### Exercise: matching a surface energy within a set of films with (11-20) faces

We are given 10 films with (11-20) faces and need one with a surface energy of 0.7 J/m², to within 0.1 J/m². Candidates are calculated one by one using PBEsol in the unnamed plane-wave code. For each candidate, the mean nearest-neighbour distance from earlier calculations is listed here.

| candidate | crystal structure | film | mean nearest-neighbour distance (Å) |
|---|---|---|---|
| Li2SnN2(11-20) | P-3m1 | 6.5 Å | 2.034 |
| K2ZnCdBi2(11-20) | P-6m2 | 4.8 Å | 2.876 |
| Sc3AlN4(11-20) | R-3m | 6.2 Å | 2.000 |
| CoSe(11-20) | NiAs type | 5.3 Å | 2.284 |
| Ga4SbAsP2(11-20) | R3m | 6.0 Å | 2.405 |
| K4PdPt(11-20) | R-3m | 5.4 Å | 3.116 |
| GaSb(11-20) | wurtzite | 4.3 Å | 2.596 |
| ZrNbN2(11-20) | P-6m2 | 6.1 Å | 2.090 |
| In3P2N(11-20) | P3m1 | 7.9 Å | 2.314 |
| AlGa4P2N3(11-20) | R3m | 3.4 Å | 1.958 |

Earlier results for films with (11-20) faces show that those with a larger mean nearest-neighbour distance mostly have a lower surface energy. This guides the choice of the next candidate.

We begin with GaSb(11-20) and obtain 0.4 J/m².

To bring the value up, the next candidate has a smaller mean nearest-neighbour distance: In3P2N(11-20) (2.314 Å). It returns 0.5 J/m².

Too low, then. Next is CoSe(11-20), whose mean nearest-neighbour distance of 2.284 Å is smaller, and it yields 0.7 J/m².

This is the crystal we were looking for, so the search ends.